**Search over strain along [001] under uniaxial stress for a target transverse strain of W3MoSi5Ge3 (Cm)**

Runs with CHGNet 0.3.0 in the chgnet package were carried out on W3MoSi5Ge3 (Cm) to find the strain along [001] under uniaxial stress that gives a transverse strain of 0.541 %, within 0.050 %. Calculations can be carried out only at the following settings: -1.6, -0.8, +0.8 and +1.6 %.

A first run was made at -0.8 %, giving 0.288 %.

The result so far is too low. Given that a crystal that is stretched in one direction usually shrinks across it, the appropriate next setting is -1.6 %, and the value obtained with it is 0.529 %.

The tolerance is met, so the search is ended here.